The task is to find the share of Si replaced by Ge at which Si (P6_3/mmc) has a density of 4.6 g/cm³, to within 0.2 g/cm³. Each run uses PBEsol in Quantum ESPRESSO 7.5. Runs can only be done at 0, 25, 50, 75 and 100 %. Nothing in between is available.

We start at 100 % and obtain 5.3 g/cm³.

With the first run at an extreme setting giving too high a value, there was only one way to go, and 75 % was run next, giving 4.6 g/cm³. This lies within the tolerance, and the search ends.